We look for the biaxial strain in the (001) plane that brings the mean nearest-neighbour distance of MgCdSn2O6 (Pmn2_1) to 2.1058 Å, within 0.0004 Å, using MACE-MPA-0 calculations in MACE 0.3.16. The accessible settings are limited to -1.5, -0.75, 0, +0.75 and +1.5 %.

A first run at 0 % yields 2.1020 Å. So far the value is too low, and stretching a crystal usually moves its atoms apart. Hence the next run uses +1.5 %. Result: 2.1068 Å. With the target between the results at 0 % and +1.5 %, the next setting is +0.75 %, giving 2.1057 Å. With 2.1057 Å, the setting +0.75 % meets the target of 2.1058 Å.